# Search for the share of Si replaced by Sb that gives ZrTi2TaSi8 (Pmm2) a target lattice parameter a

Sought: the share of Si replaced by Sb at which the lattice parameter a of ZrTi2TaSi8 (Pmm2) reaches 3.647 Å, within 0.005 Å. This is answered by calculations with MACE-MPA-0 in MACE. No settings other than 0, 3.12, 6.25 and 12.5 % are available for runs.

The search begins at 12.5 %, which gives 3.657 Å.

The result from the first run, made at one end of the settings, is too high. The search is thus confined to one side, and 6.25 % follows. The value obtained is 3.631 Å.

6.25 % and 12.5 % are neighbouring settings. The target of 3.647 Å lies between their results, but neither is within the tolerance. The closest is 12.5 %, with 3.657 Å. Linear interpolation between the two results puts the target at about 10.1 %.